Which share of Ge replaced by Si gives Ge2N2O (Cmc2_1) a mean nearest-neighbour distance of 1.8102 Å, within 0.0070 Å? Each run is a PBE calculation in CP2K 2026.2. The available settings are 0, 25, 50, 75 and 100 %, and no runs can be made at other values.

At 100 % the calculation gives 1.6781 Å. With the first run at one end of the range and its value too low, there is only one direction left to search. 75 % comes next and yields 1.6932 Å.

Right direction, not far enough. Next at 25 %: 1.7489 Å. Still short of the target. Going further, to 0 %, gives 1.8104 Å. This meets the target within the tolerance, and no further runs are needed.